This brief records a search for the biaxial strain in the (001) plane that brings the density of Sr2RuO4 (I4/mmm) to 5.71 g/cm³, to within 0.01 g/cm³, using PBE as implemented in Quantum ESPRESSO. Results can be obtained at -1.6, -0.8, 0, +0.8 and +1.6 %. Intermediate or additional settings are not available.

At 0 %, the initial calculation yields 5.82 g/cm³. At this stage the result is too high. It is known that stretching a crystal usually lowers its density. The search therefore moves to +1.6 %, where the value is 5.71 g/cm³. With this result inside the tolerance, the search stops.